Searching films that contain chromium for a target maximum atomic spin moment

The task is to find, among 14 films that contain chromium, one with a maximum atomic spin moment of 2.86 μB, to within 0.08 μB. Each candidate needs its own PBE calculation in the unnamed plane-wave code. The table below lists the mean nearest-neighbour distance of each candidate, taken from earlier calculations.

```
candidate	crystal structure	film	mean nearest-neighbour distance (Å)
CrAgTe2(11-20)	R3m	6.2 Å	2.69
MnCrAlSb(001)	P2_1	9.9 Å	2.59
NaCr2S4(110)	P2/m	11.9 Å	2.38
CrAs(010)	Pnma	5.4 Å	2.45
NbCrP(001)	Pnma	3.7 Å	2.40
CrNiTe2(11-20)	–	8 Å, Te at the surface	2.59
CrSb(10-10)	NiAs type	3.5 Å	2.68
Cr2Fe3Sb10(001)	–	8 Å, Cr at the surface	2.57
CrCoSi2(001)	P2_1	13.7 Å	2.32
CrNiTeSe(11-20)	–	8 Å, Se at the surface	2.51
ZrHfCrN3(110)	I4mm	9.0 Å	2.12
Li2CrO3(010)	Cc	4.2 Å	1.78
MnCr2Te6(001)	–	8 Å, Cr at the surface	2.63
Cr2NiTe4(001)	C2/m	17.9 Å	2.64
```

Past results for films that contain chromium guide the search. In these crystals a larger mean nearest-neighbour distance mostly means a larger maximum atomic spin moment. NaCr2S4(110) comes first, with a maximum atomic spin moment of 2.54 μB. To raise the value, you take CrAs(010), with a larger mean nearest-neighbour distance (2.45 Å), and obtain 2.86 μB. That matches the target of 2.86 μB, and the search ends after two runs.